### Search for the biaxial strain in the (001) plane that gives KF (rock salt) the wanted minimum direct gap

Using ABINIT with G0W0@LDA, a series of runs for KF (rock salt) was made to locate the biaxial strain in the (001) plane that gives a minimum direct gap of 10.247 eV to within 0.010 eV. For every crystal, the structure entering these calculations had first been relaxed with PBEsol. Only the settings -1, 0, +1 and +2 % were accessible in the calculations.

A value of 10.085 eV is obtained in the first run, at +1 %. This is below the target, and since a single run does not show which direction to take, a second run follows at −1 %, giving 10.250 eV. This lies within the tolerance, so the search ends here. To obtain 10.247 eV exactly, interpolation between the runs suggests a setting of about −0.96 %.